The task is to locate the strain along [110] under uniaxial stress for which the volume per atom of Ga4SbAs3 (P-43m) equals 24.53 Å³, with a tolerance of 0.04 Å³. All runs use PBEsol in GPAW 26.7.0. Calculations are available only at -3, -1.5, 0, +1.5 and +3 %, so the question can be answered only for these settings.

A first calculation is made at 0 % and gives 24.38 Å³. Given that stretching a crystal usually gives it more volume, and that the present value is too low, the setting +3 % follows. Its result is 24.74 Å³. From a straight line through the latest two points, the target is expected at about +1.3 %. The next run therefore uses +1.5 %, the closest available setting, and yields 24.56 Å³. With this value inside the tolerance, no further runs are needed.